The goal is an elastic constant C11 of 233 GPa, within 7 GPa, among 14 crystals that contain gallium. We calculate candidates one by one with LDA in SIESTA. Previous calculations supply the formation energy for all candidates. We list them here.

```
candidate     structure  formation energy (eV/atom)
Ga2TeSe             R3m                       -0.41
YGaN2             P-4m2                       -1.29
ZnGaAu     half-Heusler                       -0.12
LiGaAu     half-Heusler                       -0.30
LiGa              Fd-3m                       -0.39
GaInSe2          P6_3mc                       -0.50
Ga3Pb2S2           R-3m                       -0.06
GaInS2           P6_3mc                       -0.73
GaInN2             P3m1                       -0.56
Ga2CS              P3m1                       -0.11
LiGa2Au         Heusler                       -0.34
LiGa2Pt         Heusler                       -0.65
AlGaSe3             R-3                       -0.68
ScGaSb2            P3m1                       -0.19
```

Earlier results for crystals that contain gallium suggest a rule of thumb. If the formation energy is higher, the elastic constant C11 is mostly lower, and this steers the search. Our first calculation, for Ga2TeSe, yields 88 GPa. Since the value is too low, we try YGaN2, which has a lower formation energy (-1.29 eV/atom). It gives 229 GPa. This is the crystal we look for, and no further candidates are needed.